The task is to find the pressure at which the density of Na5LiSe6 (P-62m) reaches 3.859 g/cm³, to within 0.030 g/cm³. Calculations with PBEsol in GPAW are used to answer it. Only the settings 0, 1.5, 3, 4.5 and 6 GPa are available for calculation.

The first run, at 0 GPa, gives 3.391 g/cm³.
The value so far is too low. Since pressure raises the density, the next setting is 3 GPa, on the side this indicates. It gives 3.724 g/cm³.
On a linear estimate the target lies at roughly 4.2 GPa, so the next run was at 4.5 GPa. It gives 3.859 g/cm³.
The value falls within tolerance, which concludes the search after three runs.